Objective: a volume per atom of 17.0 Å³ ± 0.3 Å³ among 13 crystals that contain silicon. Method: PET-OMAD-S in UPET, one candidate per run.

The table below gives the mean atomic mass of every candidate, known in advance.

```json
[
  {"candidate": "SiGeO4", "structure": "P2", "mean atomic mass (u)": 27.5},
  {"candidate": "Si2Ge5C", "structure": "P3m1", "mean atomic mass (u)": 53.9},
  {"candidate": "YNbSi2", "structure": "Pmc2_1", "mean atomic mass (u)": 59.5},
  {"candidate": "SiO2", "structure": "Fd-3m", "mean atomic mass (u)": 20.0},
  {"candidate": "MgSiN2", "structure": "I-42d", "mean atomic mass (u)": 20.1},
  {"candidate": "Si5SnC6", "structure": "P3m1", "mean atomic mass (u)": 27.6},
  {"candidate": "Si3GeC2", "structure": "C222_1", "mean atomic mass (u)": 30.2},
  {"candidate": "Ti2Ru3MoSi3", "structure": "Amm2", "mean atomic mass (u)": 64.3},
  {"candidate": "SiGe9", "structure": "Cm", "mean atomic mass (u)": 68.2},
  {"candidate": "HfSi2O6", "structure": "C222", "mean atomic mass (u)": 36.7},
  {"candidate": "HfSi5C6", "structure": "R3", "mean atomic mass (u)": 32.6},
  {"candidate": "W3Si4Ge2", "structure": "Fmm2", "mean atomic mass (u)": 89.9},
  {"candidate": "Zn4Si3SnP8", "structure": "C2", "mean atomic mass (u)": 44.5}
]
```

For crystals that contain silicon, earlier results link a higher mean atomic mass to a mostly larger volume per atom. The next candidate is chosen on that basis.

The first candidate is Si2Ge5C. Its volume per atom comes out as 19.1 Å³. Since the result is above target, Zn4Si3SnP8 is chosen for its lower mean atomic mass of 44.5 u. It gives 19.6 Å³. The value for Zn4Si3SnP8 went the wrong way, which shows that mean atomic mass is not all that counts. The search proceeds. Since the result is above target, Si3GeC2 is chosen for its lower mean atomic mass of 30.2 u. It gives 13.2 Å³. A straight line through the two latest points meets the target near a mean atomic mass of 38.7 u, so HfSi2O6 (36.7 u) is chosen. Result: 16.9 Å³. That matches the target of 17.0 Å³, so this crystal is the one sought. The search is complete after four runs.